### The band gap of crystals of space group C2/c: a screening for a specified value

This search aims to identify, among 13 crystals of space group C2/c, one whose band gap equals 3.797 eV within 0.200 eV. The band gap of each candidate is computed individually with PBEsol in CP2K. The geometries were not optimized with the present method. They had been relaxed with r2SCAN in advance.

The table below gives the known mean atomic mass of every candidate.

| candidate | mean atomic mass (u) |
|---|---|
| YTaO4 | 55.64 |
| BaN2 | 55.11 |
| AgSbS2 | 73.44 |
| NaNbO3 | 32.78 |
| GaCuW2O8 | 52.41 |
| FeSbO2F2 | 41.27 |
| AuO | 106.48 |
| Cd2As3I | 96.08 |
| PtP2 | 85.68 |
| Al2SiO5 | 20.26 |
| CuSi2SnO6 | 33.44 |
| RhRu2 | 101.68 |
| CdSi2SnO6 | 38.33 |

Among crystals of space group C2/c, earlier results indicate that a higher mean atomic mass mostly goes with a smaller band gap. The search uses this as a guide.

The first candidate is AgSbS2, with a calculated band gap of 1.284 eV. This is below the target, so a crystal with a lower mean atomic mass is taken next. The choice is CuSi2SnO6, whose mean atomic mass is 33.44 u, and it gives 0.788 eV. Against the expected tendency, CuSi2SnO6 takes the result further from the target. The mean atomic mass evidently does not determine the outcome alone, and the search goes on. As the value is too low, a candidate with a lower mean atomic mass is selected, namely Al2SiO5, with 20.26 u. Its result is 5.806 eV. The straight line defined by the two most recent results reaches the target at a mean atomic mass near 25.54 u. Accordingly, NaNbO3 is calculated next, its mean atomic mass of 32.78 u being the closest among those left. The result is 3.718 eV. This result, 3.718 eV for NaNbO3, satisfies the target, and the search concludes.